Which of these 13 crystals of four elements has a minimum direct gap of 0.400 eV, within 0.100 eV? We calculate the minimum direct gap for one candidate at a time, using PBEsol in GPAW.

Before we start, it helps to look at the formation energy of each candidate. These values come from earlier calculations:

```
candidate     structure  formation energy (eV/atom)
Si3GeSnC3            C2                        0.27
Cu2WSnO6            R-3                       -1.39
ZnIn2Te2Se2          C2                       -0.43
LiAgP2Se6            C2                       -0.23
Lu2ScAlO6          I4/m                       -3.30
ScTaPb2O6        P4/mmm                       -2.37
Ti2SiSnO8          Imm2                       -2.59
Li2Ga2TeS3           C2                       -0.90
Al2Ga3Sb3As2       Imm2                       -0.19
Sc2ZnSnO6         P-6m2                       -2.43
In2CdGeP4         I-42m                       -0.16
SrHf2PbO6        P4/mmm                       -2.95
WSiGe2O8             P3                       -1.87
```

Earlier results tell us something useful about crystals of four elements: when the formation energy is higher, the minimum direct gap is mostly smaller. This guides which candidate we pick.

First we calculate Li2Ga2TeS3 and get a minimum direct gap of 2.428 eV. That is too high, so next we try a crystal with a higher formation energy: Si3GeSnC3, whose formation energy is 0.27 eV/atom. It gives 0.362 eV. This is the one we were after, with the target of 0.400 eV met, and the search ends after two runs.